Finding the biaxial strain in the (110) plane that gives MnIr (P4/mmm) a target volume per atom

This page tracks a search for the biaxial strain in the (110) plane that brings the volume per atom of MnIr (P4/mmm) to 12.976 Å³ within 0.040 Å³, with each run done in VASP 6.6.1 at the PBE level. Because runs can only be done at -2.4, -1.2, 0, +1.2 and +2.4 %, the question has to be settled at one of these settings.

Starting from 0 %, the result is 13.252 Å³. Our current value is too high. Physics points the way here: stretching a crystal usually gives it more volume. Following that, we moved to -2.4 % and obtained 12.847 Å³. The linear estimate from the last two runs is about -1.6 %. The closest setting we can use is -1.2 %, which yields 13.050 Å³. We have to stop here without a match. The settings -2.4 % and -1.2 % sit next to each other, and their results bracket the target of 12.976 Å³, but both miss it by more than the tolerance allows. The better one is -1.2 %, at 13.050 Å³, and a straight line between them crosses the target near -1.6 %.